Picking one of the crystals that contain mercury by its formation energy

The task is to find, among 12 crystals that contain mercury, a crystal whose formation energy is -1.64 eV/atom within 0.06 eV/atom. The calculations use PBEsol in Quantum ESPRESSO 7.5. They are done one candidate at a time.

The following table lists the mean nearest-neighbour distance of the candidates. All values come from earlier calculations.

```
candidate     structure  mean nearest-neighbour distance (Å)
Cd2Hg2TeSeS2       Amm2                               2.5970
Hg2TeSe            R-3m                               2.8958
AlInHgSe4           I-4                               2.4705
Cd3Hg2Te5           R3m                               2.8185
ZnHg4Se5            R3m                               2.5888
Mg3HgTe4            R3m                               2.7930
Cu2HgSnS4         I-42m                               2.3359
Cd2HgF6            Immm                               2.3413
Ba2CdHgO4        P4/mmm                               2.2238
Mg2Hg2SeS3         P3m1                               2.5078
LiCdHg6          P4/mmm                               3.0808
CdHg2Se3           Imm2                               2.6459
```

The trend holds within crystals that contain mercury. Earlier results link a larger mean nearest-neighbour distance to a higher formation energy in most cases. So the mean nearest-neighbour distance guides the choice.

We calculate Mg2Hg2SeS3 first. Its formation energy is -0.77 eV/atom. The last result is too high. So the next candidate has a smaller mean nearest-neighbour distance: Ba2CdHgO4, at 2.2238 Å. It gives -1.66 eV/atom. This is the crystal we wanted. No further candidates are needed.